I wanted to find, among 14 crystals of space group Cm, one with a maximum zone-centre phonon frequency without LO shift of 376.86 cm⁻¹ give or take 30.00 cm⁻¹. Each candidate was calculated in turn with SevenNet-0 in SevenNet. For each candidate, the mean nearest-neighbour distance is known from earlier calculations and is shown below.

| candidate | mean nearest-neighbour distance (Å) |
|---|---|
| CoNi2IrSi8 | 2.32 |
| TaSi5Ge3C3 | 2.03 |
| GeSn4Pb7 | 2.90 |
| Si7Ge4C | 2.25 |
| Cd4TeSeS2 | 2.63 |
| Hf2Ti3NbN6 | 2.15 |
| Al2CuPt | 2.54 |
| Ga4InSb2P3 | 2.46 |
| Ge3SnTe3Se | 2.81 |
| MgGeO3 | 1.85 |
| Al2SiGeO7 | 1.71 |
| NaCo5O3F5 | 2.00 |
| Cd7HgSe8 | 2.69 |
| HfIn2GeO7 | 1.90 |

Earlier results for crystals of space group Cm suggest that the maximum zone-centre phonon frequency without LO shift is mostly lower when the mean nearest-neighbour distance is larger. That guided my choice. For Al2SiGeO7, my first candidate, the maximum zone-centre phonon frequency without LO shift is 1082.06 cm⁻¹. With the value too high, the next candidate is Cd4TeSeS2, with a larger mean nearest-neighbour distance (2.63 Å). It yields 227.51 cm⁻¹. The straight line through the last two points hits the target around a mean nearest-neighbour distance of 2.47 Å. Ga4InSb2P3 is closest among the rest, with 2.46 Å, and gives 331.47 cm⁻¹. A straight line through the last two results puts the target at a mean nearest-neighbour distance of about 2.39 Å. Of the candidates left, CoNi2IrSi8 comes nearest with 2.32 Å, and it gives 361.89 cm⁻¹. This is the one, and the search ends here.